This search covers 10 films with (11-20) faces. The target is an electron affinity of 3.038 eV, within 0.040 eV. HSE06 calculations in VASP are run for one candidate at a time. Structural relaxation was done separately, using PBE. The candidates and their band gaps, known from earlier calculations, are shown in the table below.

| candidate | crystal structure | film | band gap (eV) |
|---|---|---|---|
| GeSnTeSe(11-20) | R3m | 4.2 Å | 1.6 |
| MgZnO2(11-20) | P3m1 | 4.9 Å | 3.8 |
| InCuTe2(11-20) | P3m1 | 8.8 Å | 0.9 |
| Mg4TeSe3(11-20) | R3m | 6.5 Å | 3.1 |
| Pb2SeS(11-20) | R-3m | 8.6 Å | 1.9 |
| HfAl2PbO6(11-20) | P-3m1 | 3.5 Å | 3.8 |
| In4BiSbP2(11-20) | – | 9 Å, Bi at the surface | 1.4 |
| MgGeN2(11-20) | P3m1 | 4.9 Å | 1.9 |
| NaBiS2(11-20) | R-3m | 6.1 Å | 1.0 |
| GaInSbAs(11-20) | P3m1 | 4.4 Å | 2.2 |

Among films with (11-20) faces, a larger band gap mostly goes with a smaller electron affinity. The search uses this rule to choose the next candidate.

First, In4BiSbP2(11-20) is calculated. The result is 3.579 eV.

Too high, so we move to a larger band gap. The candidate is GaInSbAs(11-20), at 2.2 eV. The calculation yields 3.427 eV.

The value is above the target. The next candidate needs a larger band gap. Mg4TeSe3(11-20) has 3.1 eV and gives 3.107 eV.

The target is lower than this result. A candidate with a larger band gap is therefore chosen. MgZnO2(11-20), at 3.8 eV, gives 3.041 eV.

This matches the target of 3.038 eV within the tolerance. It is the crystal that was sought.